Calculations with the unnamed code at the PBE level are used to find the pressure at which TaSi2 (P6_222) has a shortest interatomic distance of 2.573 Å ± 0.002 Å. The data set contains runs at -2, -1, 0, 0.3, 0.7, 1.5, 3, 5 and 7.5 GPa and at no other settings.

The first run, at 0 GPa, gives 2.568 Å. −1 GPa is chosen next. The value so far is too low, and pressure usually brings the atoms closer together. The run with −1 GPa gives 2.572 Å. This value meets the target within the tolerance, and the search is finished after two runs.